We want the strain along [010] under uniaxial stress that brings the volume per atom of MnSO4 (Cmcm) to 12.65 Å³, allowing 0.01 Å³ either way. Calculations with PBE in VASP settle this. The settings we can compute are limited to 0, +0.8, +1.6 and +2.4 %.

At 0 %, the first run gives 12.56 Å³. With the value too low at this point, the physics helps: stretching a crystal usually gives it more volume. Following that, the next setting is +1.6 %, which gave 12.67 Å³.

The results at 0 % and +1.6 % bracket the target. We pick +0.8 %, between the two, and get 12.61 Å³. The target of 12.65 Å³ lies between the results for +0.8 % and +1.6 %, which are neighbouring settings, but neither is within the tolerance. The closer one is +1.6 %, with 12.67 Å³. A straight line between the two results reaches the target at about +1.33 %.